## Screening crystals of space group I4mm for a required mean nearest-neighbour distance

The task is to find which of 17 crystals of space group I4mm has a mean nearest-neighbour distance of 1.9858 Å, within 0.0300 Å. The mean nearest-neighbour distance is computed with r2SCAN in VASP, one candidate at a time.

The mean atomic mass is already known for every candidate and is listed below.

| candidate | mean atomic mass (u) |
|---|---|
| BaIn2AgIr | 133.41 |
| Al3RuW | 73.17 |
| SrLaScO4 | 47.93 |
| InCuSn | 99.03 |
| BaSrTiO4 | 48.12 |
| CdSn4Te3S2 | 103.42 |
| Pd2Pt2SiGe3 | 106.12 |
| Ti2SnPbO6 | 51.76 |
| Zr4Ti4Ag3Hg | 90.05 |
| Sc4In2BN7 | 37.02 |
| BaTa2Al2Pb3O12 | 68.34 |
| Ti3NbMoN5 | 40.25 |
| CuAgSn | 96.71 |
| Sn4PbTe3S2 | 112.90 |
| SrPd2SbAs | 99.43 |
| Sc3GaInN5 | 38.94 |
| ZrTiPb2O6 | 64.95 |

Earlier results for crystals of space group I4mm show that those with a higher mean atomic mass mostly have a larger mean nearest-neighbour distance. We use this to guide the choice of the next candidate.

1. First up is CuAgSn, with a calculated mean nearest-neighbour distance of 2.7565 Å.
2. That is above the target, so the next candidate should have a lower mean atomic mass: Sc4In2BN7, whose mean atomic mass is 37.02 u. It gives 2.0042 Å.

This is close enough to the target, and the search among the candidates ends here after two runs.